The task: find the biaxial strain in the (0001) plane that gives Mn2Sn (P6_3/mmc) an in-plane stress of 3.233 GPa, within 0.600 GPa. We use PBEsol in VASP. Only the settings -2, -1, +1 and +2 % are available for a run, and the search stays within them.

The search begins at -1 %, which gives -2.523 GPa. The current result is too low. Since more stretching needs more tensile stress, the next run moves to +2 %, which gives 5.898 GPa. A straight line through the last two runs reaches the target at about +1.1 %. The nearest available setting is +1 %, and it gives 3.012 GPa. This meets the target of 3.233 GPa within the tolerance, after three runs in total.